Target substitution energy among germanium-doped crystals

I look among 9 germanium-doped crystals for one with a substitution energy of 0.89 eV within 0.04 eV, calculating each candidate in turn with PBE in GPAW 26.7.0.

For each candidate, the change in volume per atom is available from earlier calculations:

```
candidate,crystal structure,defect,change in volume (%)
Al5Ga3As8,P3m1,"Ge-doped, cell of 48 atoms",0.433
Ca3Ag3BiP2,P-6,"Ge-doped, cell of 27 atoms",0.995
VGaC2,R3m,"Ge-doped, cell of 28 atoms",0.679
HfSiSn2O8,C2/m,"Ge-doped, cell of 36 atoms",-1.989
B6As,R-3m,"Ge-doped, cell of 28 atoms",4.972
Al2AsP,P3m1,"Ge-doped, cell of 36 atoms",0.404
Li3PS4,Fmm2,"Ge-doped, −0.75% biaxial strain in the (110) plane, cell of 32 atoms",1.236
Al4SbAsP2,P-42m,"Ge-doped, cell of 32 atoms",0.991
Al2In3As3P2,R3m,"Ge-doped, cell of 30 atoms",-0.432
```

Among germanium-doped crystals, those with a larger change in volume per atom have mostly shown a higher substitution energy in earlier results. I relied on this when selecting candidates.

My first calculation is for Ge-doped VGaC2 and gives 1.82 eV. To bring the value down, I pick Ge-doped HfSiSn2O8, with a smaller change in volume per atom (-1.989 %), and get 0.19 eV. A linear estimate from the last two results points to a change in volume per atom near -0.843 %. The closest remaining candidate is Ge-doped Al2In3As3P2, at -0.432 %, which gives 1.09 eV. I am ending the search without a match. From the results so far and the rule that guided the search, the crystal I want should have a change in volume per atom between -1.989 % and -0.432 %, but none of the untried candidates falls in that range. The closest result was that of Ge-doped Al2In3As3P2, at 1.09 eV.